Which thickness of a hydrogen-capped film with (0001) faces brings the ionisation energy of C (P6_3/mmc) to 3.17 eV, within 0.02 eV, was established by successive PBE calculations with CP2K. Before the calculations, the structures were relaxed with PBEsol. Only the settings 6.2, 10.4, 14.6 and 18.7 Å can be examined, as the runs are restricted to these values.

At 14.6 Å, the initial run yields 3.06 eV.

The value is too low, but the direction of the required change is not yet known. A calculation at 10.4 Å gives 3.17 eV. That result falls within the tolerance, which brought the search to an end.